Finding the strain along [001] under uniaxial stress that sets the Fermi velocity of Ti2SiGe (Pmmm)

This search determines the strain along [001] under uniaxial stress that brings the Fermi velocity of Ti2SiGe (Pmmm) to 4.040 ×10⁵ m/s (tolerance 0.020 ×10⁵ m/s). Each run is an LDA calculation in CP2K. Runs are available only at -3, -2, -1 and 0 %.

The first run, at 0 %, gives 3.831 ×10⁵ m/s. With the first run at an end of the range and its result too low, the remaining candidates lie on one side. −2 % is run next and gives 4.042 ×10⁵ m/s. This is within the tolerance, and the search ends. Linear interpolation between the runs places the exact value of 4.040 ×10⁵ m/s at about −1.98 %.